Target: a minimum direct gap of 2.432 eV for InP (wurtzite), tolerance 0.040 eV. Variable: thickness of a film with (10-10) faces. Calculations: HSE06@PBE in GPAW 26.7.0. Before these calculations, all structures had been relaxed with PBEsol. Only the settings 3.6, 7.2, 10.8 and 14.4 Å can be run.

A first calculation at 14.4 Å returns 1.599 eV.

First run at an extreme setting: value too low. Remaining settings are all on one side. Next run: 10.8 Å, result 1.687 eV.

The last step went in the right direction but not far enough. The next run is at 7.2 Å, further on. It gives 1.833 eV.

The step was too small. Going further, to 3.6 Å, gives 2.421 eV.

This satisfies the tolerance, so no further runs are needed. Total: four runs.

The table below lists every run described above, in order of execution.

\begin{tabular}{lr}
\hline
thickness (Å) & minimum direct gap (eV) \\
\hline
14.4 & 1.599 \\
10.8 & 1.687 \\
7.2 & 1.833 \\
3.6 & 2.421 \\
\hline
\end{tabular}